A sequence of runs with DD-r2SCANH in VASP is carried out to identify the biaxial strain in the (110) plane at which the minimum direct gap of CdGeP2 (I-42d) equals 1.39 eV within 0.01 eV. The crystal structures had previously been relaxed with HSE06. The settings considered here are restricted to 0, +0.8, +1.6 and +2.4 %.

The search is begun at +1.6 %, where 1.48 eV is found.

The result exceeds the target. A second run, at +2.4 %, is needed to establish the direction, and it gives 1.39 eV.

With this value, the target of 1.39 eV is met within the tolerance, so the search was ended after two runs.